A crystal is sought among 12 films with (100) faces that contain phosphorus whose ionisation energy lies within 0.070 eV of 5.194 eV. The candidates are calculated in turn with PBE, run in Quantum ESPRESSO 7.5.

Earlier calculations give the following values of mean nearest-neighbour distance for the candidates.

| candidate | crystal structure | film | mean nearest-neighbour distance (Å) |
|---|---|---|---|
| AlIn4P5(100) | I-4 | 18.5 Å | 2.49 |
| In3SbP2(100) | I-4m2 | 4.4 Å | 2.57 |
| AlGa4P5(100) | Imm2 | 3.9 Å | 2.30 |
| AlGa2As2P(100) | Imm2 | 6.0 Å | 2.41 |
| In6BiSb2AsP2(100) | – | 9 Å, Bi at the surface | 2.67 |
| VPO4(100) | I-4 | 10.5 Å | 1.60 |
| BaGaCuP2(100) | I-4m2 | 7.9 Å | 2.52 |
| Al3Ga2As3P2(100) | Imm2 | 8.0 Å | 2.39 |
| MnPBr(100) | Pca2_1 | 11.7 Å | 2.31 |
| Ga5AsP4(100) | Imm2 | 5.9 Å | 2.37 |
| ScAlAsP(100) | Pmn2_1 | 6.1 Å | 2.42 |
| Ga5As2P3(100) | I-4m2 | 4.0 Å | 2.34 |

For films with (100) faces that contain phosphorus, earlier results suggest that a larger mean nearest-neighbour distance usually comes with a lower ionisation energy, so the choice follows that trend.

For Ga5As2P3(100), chosen first, the result is 5.280 eV. The last value is too high. Choosing a larger mean nearest-neighbour distance leads to Al3Ga2As3P2(100), with a mean nearest-neighbour distance of 2.39 Å, which gives 5.346 eV. The rule of thumb fails for Al3Ga2As3P2(100), whose result moved away from the target. The mean nearest-neighbour distance is a guide, not a complete description, and further candidates are needed. A candidate with a larger mean nearest-neighbour distance should bring the value down. The next one is ScAlAsP(100), whose mean nearest-neighbour distance is 2.42 Å, and it gives 4.720 eV. The last value is too low. Choosing a smaller mean nearest-neighbour distance leads to AlGa2As2P(100), with a mean nearest-neighbour distance of 2.41 Å, which gives 5.231 eV. With a result this close to 5.194 eV, this crystal is the one looked for, and the search is complete.